The task is to find which of 10 crystals that contain selenium has a maximum atomic spin moment of 2.944 μB, to within 0.040 μB. Calculations with LAK in VASP give the maximum atomic spin moment of one candidate at a time. We take the geometries from an earlier relaxation with PBEsol.

For each candidate, earlier calculations already provide the density of states near the Fermi level. The following table summarises these values.

| candidate | DOS within 0.2 eV of the Fermi level (states/eV per atom) |
|---|---|
| Cr2InCuSe6 (R3) | 0.4 |
| Cr2AlCuSe6 (R3) | 0.4 |
| NaTiSe2 (R-3m) | 0.3 |
| VCuSeS (Pmm2) | 0.2 |
| ZrHfVSe6 (P3m1) | 0.3 |
| V2TeSe (C2/m) | 0.3 |
| Sr2CrFeSe6 (Fm-3m) | 0.5 |
| Ti2FeTe3Se (Cm) | 0.6 |
| NbCr2AlSe6 (R3) | 0.2 |
| Fe3Se4 (C2/m) | 0.4 |

The choice follows a trend from earlier results for crystals that contain selenium: those with a higher density of states near the Fermi level mostly have a larger maximum atomic spin moment.

A calculation for Sr2CrFeSe6, the first candidate, yields 3.447 μB. That is too high, so the next candidate has a lower density of states near the Fermi level: Cr2InCuSe6, at 0.4 states/eV per atom. It gives 2.947 μB. With this result, the search has found the crystal it looks for.